For Li4NCl (R-3m), the task is to find the biaxial strain in the (10-10) plane at which the volume per atom comes to 13.12 Å³, give or take 0.05 Å³. The runs were done with optB88-vdW in CP2K. Keep in mind that we can only run the calculations at -1.5, 0, +1.5 and +3 %, so the answer has to be one of those settings.

I started at 0 %, which gives 12.53 Å³. The current result is too low, and stretching a crystal usually gives it more volume. Putting those two together, the next setting to try was +1.5 %. It gave 12.83 Å³. A linear estimate from the last two runs suggests +2.9 %. I ran the nearest available setting, +3 %, and got 13.15 Å³. That is close enough to 13.12 Å³, so no further runs were needed.